This exercise finds the pressure giving SrZrAl2O6 (P4/mmm) a change in volume per atom of −2.6 %, within 0.1 %. All runs are r2SCAN calculations in VASP. Only the settings 2, 4, 6 and 8 GPa are available for runs.

Starting at 8 GPa gives −3.4 %. The first result, taken at an end of the range, was too low. This leaves only one direction open. Running with 6 GPa gives −2.6 %. The target is reached at 6 GPa, with −2.6 %. This took two runs.